Screening of crystals of space group I4mm by formation energy

A crystal with a formation energy of -1.23 eV/atom (tolerance 0.09 eV/atom) is sought among 9 crystals of space group I4mm. Each candidate is calculated in turn, using PBE in ABINIT. For reference, the mean nearest-neighbour distance of each candidate, known from previous calculations, is tabulated here.

| candidate | mean nearest-neighbour distance (Å) |
|---|---|
| CaTi2PbO6 | 1.98 |
| BaSr3I4F4 | 2.85 |
| Cs5Sr2Bi2Sb | 3.81 |
| K2SnI4BrCl | 3.01 |
| Rb2SnI4BrCl | 3.04 |
| Cs5Sr2BiSb2 | 3.79 |
| Cs2SnI4BrCl | 3.06 |
| KLi2AuO2 | 2.12 |
| Ba3SrI4F4 | 2.91 |

Previous results show that, for crystals of space group I4mm, the mean nearest-neighbour distances and formation energies mostly rise together: a larger mean nearest-neighbour distance goes with a higher formation energy. The choice was made accordingly. The search begins with CaTi2PbO6, which gives -2.70 eV/atom. Since the result is too low, Ba3SrI4F4 follows, its mean nearest-neighbour distance being larger at 2.91 Å. It gives -2.93 eV/atom. Departure from the rule of thumb at Ba3SrI4F4: the result moved away from the target. More than the mean nearest-neighbour distance is involved. The search is continued. To raise the value, Cs5Sr2BiSb2 is calculated (mean nearest-neighbour distance 3.79 Å, larger): -0.56 eV/atom. Too high. Next is Cs2SnI4BrCl, whose mean nearest-neighbour distance is smaller (3.06 Å). Result: -1.19 eV/atom. This matches the target within the tolerance, and the search ends with this crystal.